**Reaching a target density of states near the Fermi level in NbWSi4 (C2/m) by varying the thickness of a film with (100) faces**

Which thickness of a film with (100) faces gives NbWSi4 (C2/m) a density of states near the Fermi level of 0.57 states/eV per atom, within 0.02 states/eV per atom? We find out by calculation with PBEsol in GPAW. Runs are available only at 4, 8, 12 and 16 Å.

The search starts at 16 Å, which gives 0.44 states/eV per atom.

The first run used an extreme setting. Its value is too low. Only settings on one side remain. The next run uses 8 Å. It gives 0.58 states/eV per atom.

The result is close enough to 0.57 states/eV per atom. The search is complete after two runs.